To find which of 8 crystals of space group P-62m has a density of states near the Fermi level of 1.1 states/eV per atom within 0.1 states/eV per atom, I calculated the candidates one by one using the unnamed code at the r2SCAN level. The volume per atom of each candidate is known from earlier calculations and is listed in the following table.

| candidate | volume per atom (Å³) |
|---|---|
| TiO | 10.26 |
| Ti2Si | 15.66 |
| InCu5 | 13.03 |
| Zr2Si | 19.84 |
| InPd5 | 15.62 |
| Sc2Si | 20.21 |
| InAg5 | 17.95 |
| Mo2Si | 14.54 |

Earlier results for crystals of space group P-62m show that those with a larger volume per atom mostly have a higher density of states near the Fermi level, and I used this to guide the choice.

A first calculation for InAg5 gave 0.3 states/eV per atom. To bring the value up, I chose Sc2Si, whose volume per atom is larger at 20.21 Å³. Its result was 1.1 states/eV per atom. That places the crystal within the tolerance, and the search among the candidates ended there.